The goal is a formation energy of -1.063 eV/atom for HfWN2 (P-6), within 0.001 eV/atom. The setting varied is the share of Hf replaced by Zr. Calculations use PET-OMat-S in UPET. Calculations are restricted to the settings 0, 33.3, 66.7 and 100 %.

The first run is at 0 %. It gives -1.096 eV/atom. An extreme setting was used first. Its result is too low. This leaves the settings on one side only. The workflow selects 33.3 % from them and obtains -1.081 eV/atom. A linear estimate from the last two runs puts the target near 73 %. The closest setting that can be used is 66.7 %. It gives -1.066 eV/atom. The change moved the value toward the target without reaching it. The next run continues in the same direction, at 100 %. It gives -1.063 eV/atom. The target of -1.063 eV/atom is reached within the tolerance. The search stops after four runs.